In this example we wanted to know at which pressure the minimum direct gap of AlInAsP (Pmm2) reached 0.895 eV, within 0.009 eV. We answered this with PBEsol calculations in Elk 10.4.9. The structures used here came from an earlier relaxation with PBE. We could only run calculations at 0, 0.5, 1 and 2 GPa, so we limited the search to these settings.

At 0 GPa, the first calculation gave 0.806 eV. We had started at one end of the range, and the result there was already too low. Because no setting lay further out on that side, the search could only continue in the other direction. The next run used 1 GPa and returned 0.896 eV. The value lay within the tolerance, and the search was complete after two runs. Interpolating between the runs, we estimated that exactly 0.895 eV would be reached at about 0.989 GPa.